Candidate crystals that contain potassium for a prescribed transverse speed of sound

The search covers 11 crystals that contain potassium. The target is a transverse speed of sound of 2.1 km/s with a tolerance of 0.1 km/s, and each candidate is calculated singly with PET-OMat-S in UPET.

The starting point is the volume per atom of each candidate, taken from earlier calculations. The table lists them.

| candidate | structure | volume per atom (Å³) |
|---|---|---|
| K2NaAlAsP | Ima2 | 27.0 |
| K2Na2PCl | Pmn2_1 | 29.7 |
| K6ZnTe4 | P6_3mc | 40.3 |
| K2PtCl6 | Fm-3m | 27.9 |
| K2FeAuH6 | P4/mmm | 12.4 |
| KCdF3 | cubic perovskite | 17.8 |
| KLi6Sc | R-3m | 27.7 |
| K5NaMnCl8 | Immm | 31.5 |
| K2LiFeH6 | P4/mmm | 11.9 |
| KScGa8 | C2/m | 20.7 |
| K2NaAlP2 | Ibam | 25.8 |

Among crystals that contain potassium, a larger volume per atom mostly goes with a smaller value of the transverse speed of sound, according to earlier results. The search uses this relation.

For the first candidate, K2Na2PCl, the transverse speed of sound is 1.9 km/s. The value falls short of the target, so the search moves to a smaller volume per atom. The next candidate, K2NaAlAsP, has 27.0 Å³. It yields 2.5 km/s. Fitting a straight line through the last two results points to a volume per atom of about 28.8 Å³. K2PtCl6 is the closest candidate left, at 27.9 Å³, and gives 1.5 km/s. The target lies above this value. The next crystal should have a smaller volume per atom, and KLi6Sc, at 27.7 Å³, is chosen. Its result is 2.1 km/s. It meets the target of 2.1 km/s within the tolerance. The search ends after four runs.